Calculations with PBE+D3(BJ), run in GPAW 26.7.0, were used to find the thickness of a film with (010) faces that brings the band gap of AlGa2N3 (Imm2) to 2.192 eV, allowing a deviation of 0.020 eV. Structural relaxation was done separately, with PBEsol, prior to the calculations reported here. For this question the available runs cover 4.7, 9.5, 14.2 and 18.9 Å only.

The first run, at 18.9 Å, gives 2.227 eV.

Too high at the extreme setting, so the next run moves inward. At 14.2 Å the result is 2.185 eV. With this the result falls inside the tolerance, so no further runs are needed.